## A target band gap among crystals that contain gallium

The search covers 11 crystals that contain gallium and seeks a band gap of 1.675 eV, within 0.100 eV. Each step is one PBEsol calculation in the unnamed plane-wave code.

The mean nearest-neighbour distance of each candidate is known from earlier calculations and listed below.

```
candidate   structure  mean nearest-neighbour distance (Å)
SrTiGa4        P6/mmm                                2.640
Al3GaSe4        I-42m                                2.567
Ga2AsP          F-43m                                2.384
V3Ga            Pm-3n                                2.431
MgGaInO4          R3m                                1.987
Ga2CuPSeS      C222_1                                2.314
Al2GaIn            Pm                                2.804
NaGaSnS4          I-4                                2.371
GdY3Ga4O12         Pm                                2.031
ThGa2          P6/mmm                                2.696
GaInBiSb         P3m1                                2.758
```

In earlier results for crystals that contain gallium, mean nearest-neighbour distances and band gaps mostly move in opposite directions. A larger mean nearest-neighbour distance thus suggests a smaller band gap.

For V3Ga, the first candidate, the band gap is 0.000 eV.

Too low, so next a crystal with a smaller mean nearest-neighbour distance: GdY3Ga4O12, at 2.031 Å. It gives 3.771 eV.

Linear estimate from the last two results: mean nearest-neighbour distance about 2.253 Å. The nearest remaining candidate, Ga2CuPSeS at 2.314 Å, gives 0.325 eV.

All three runs are done, and none gives the wanted crystal. By the search rule and the results, its mean nearest-neighbour distance should be between 2.031 Å and 2.314 Å, but no untried candidate falls there. The closest result was 0.325 eV, for Ga2CuPSeS.